## Finding the pressure at which Zr2HfNb2N5 (R3m) reaches a target mean nearest-neighbour distance

The goal is a mean nearest-neighbour distance of 2.2072 Å for Zr2HfNb2N5 (R3m), within 0.0020 Å, by adjusting the pressure. The runs below were done with r2SCAN in VASP. Runs can be set up at 0, 4, 8, 12 and 16 GPa, but not at any setting other than these.

A first run at 8 GPa comes out at 2.2164 Å. Here it helps to recall that pressure usually brings the atoms closer together. The value is currently too high, so the next run uses 16 GPa and gives 2.1997 Å. Fitting a straight line to the last two runs gives roughly 12.4 GPa. Taking the nearest available setting, 12 GPa, the result is 2.2079 Å. This result is close enough to 2.2072 Å, and the search ends after three runs.